Among 8 crystals of space group P4/mmm that contain platinum, which one reaches a maximum atomic spin moment of 0.696 μB, within 0.070 μB? We calculate the maximum atomic spin moment with LDA in Quantum ESPRESSO 7.5, candidate by candidate. The crystal structures were relaxed beforehand with PBE.

Earlier calculations give the density of states near the Fermi level of each candidate. The table lists these values.

| candidate | DOS within 0.2 eV of the Fermi level (states/eV per atom) |
|---|---|
| FeNiPt2 | 0.92 |
| MnFePt6 | 0.91 |
| Mn2PdPt | 0.58 |
| Sr2FePtO6 | 0.52 |
| NiPt | 1.63 |
| Fe3Pt2 | 1.27 |
| CoPt | 1.20 |
| MnNi6Pt | 1.58 |

The trend holds within crystals of space group P4/mmm that contain platinum. Earlier results link a higher density of states near the Fermi level to a smaller maximum atomic spin moment in most cases. So the density of states near the Fermi level guides the choice.

The search begins with MnNi6Pt, which gives 3.056 μB.

The last result is too high. So the next candidate has a higher density of states near the Fermi level: NiPt, at 1.63 states/eV per atom. It gives 0.742 μB.

This is the crystal we wanted. No further candidates are needed.